This section determines, by r2SCAN calculations in the unnamed code, the biaxial strain in the (100) plane that brings the minimum optical phonon frequency of MoP2 (Cmc2_1) to 207 cm⁻¹ within 1 cm⁻¹. Calculations are available only at the following settings: -2, -1, 0, +1 and +2 %.

The first run, at 0 %, gives 217 cm⁻¹. Result above target, direction unknown. Second run at -2 %: 224 cm⁻¹. A straight line through the two most recent runs puts the target at roughly +2.9 %. The next run uses +2 %, the closest possible setting, and yields 207 cm⁻¹. The result lies within the tolerance, so the search ends here.